## Setting the band gap of AlInAsP (R3m) through control of biaxial strain in the (0001) plane

The aim is to find the biaxial strain in the (0001) plane that brings the band gap of AlInAsP (R3m) to 1.102 eV within 0.020 eV, using PBEsol+D3(BJ) calculations performed in GPAW. The available runs are restricted to the settings 0, +1, +2 and +3 %.

The search starts at 0 %, where the result is 1.306 eV.

Because the initial run was made at the extreme setting and its value was too high, the search could continue in one direction only. At +1 % the value is 1.278 eV.

The last step moved in the right direction but not far enough. The next run, at +3 %, goes further and gives 0.948 eV.

A straight line through the last two runs reaches the target at about +2.1 %. The nearest available setting is +2 %, which gives 1.115 eV.

With this result the target of 1.102 eV is met within the tolerance, and the search ends.